### A crystal with the wanted ionisation energy among films that contain mercury

Using Quantum ESPRESSO with PBE, candidates among 8 films that contain mercury are calculated one by one until one has an ionisation energy of 5.249 eV, within 0.030 eV. Earlier calculations give the band gap of each candidate:

```
candidate           crystal structure                    film  band gap (eV)
Zn2BeHg2Te5(11-20)                R3m                   6.6 Å            1.2
HgAs2O6(11-20)                  P-31m                   5.0 Å            2.5
Hg2PBr(11-20)                     R3m                   4.3 Å            2.0
Cd4HgS5(11-20)                    R3m                   4.2 Å            1.8
ZnCd3HgTe5(11-20)                 R3m                   6.9 Å            1.3
Cd3Hg2Te4Se(100)                I-4m2                   4.6 Å            1.4
Na6HgPb2O6(110)                     –  7 Å, Pb at the surface            1.4
Mg2ZnHgTe4(11-20)                 R3m                  11.4 Å            1.4
```

Among films that contain mercury, a larger band gap mostly goes with a higher ionisation energy, according to earlier results. The choice follows this. Starting with Zn2BeHg2Te5(11-20), the ionisation energy comes out at 5.186 eV. The result is below target. Next comes ZnCd3HgTe5(11-20), whose band gap is larger at 1.3 eV, and it gives 5.208 eV. The result lies below the target. The next candidate therefore has a larger band gap: Cd3Hg2Te4Se(100), at 1.4 eV, which gives 5.256 eV. Done after three runs. Cd3Hg2Te4Se(100) gives 5.256 eV, close enough to 5.249 eV.